At which strain along [010] under uniaxial stress does the density of VWO4 (Cmmm) come to 7.676 g/cm³, within 0.008 g/cm³? The question is addressed by calculations with PBE, carried out in VASP 6.6.1. Because the runs were restricted to -4.5, -3, -1.5 and 0 %, intermediate settings are not considered here.

A first calculation is made at 0 % and gives 7.614 g/cm³. As the result is too low and stretching a crystal usually lowers its density, the search moves to −1.5 %. That run gives 7.680 g/cm³.

This lies within the tolerance, and the search ends. By interpolation between the runs, the value of exactly 7.676 g/cm³ corresponds to about −1.41 %.